**Which biaxial strain in the (10-10) plane gives MoP (WC type) the density we want**

Take MoP (WC type). Which biaxial strain in the (10-10) plane gives it a density of 7.32 g/cm³, to within 0.02 g/cm³? We'll find out by running PBEsol in GPAW. We can't pick any setting we like. We can run at 0, +1.5, +3 and +4.5 %, and only there.

Let's begin at 0 %. We get 7.44 g/cm³. The last value was too high. We know stretching a crystal usually lowers its density. That tells us the side to search. +1.5 % is next, and it gives 7.31 g/cm³. That is inside the tolerance. We end the search after two runs.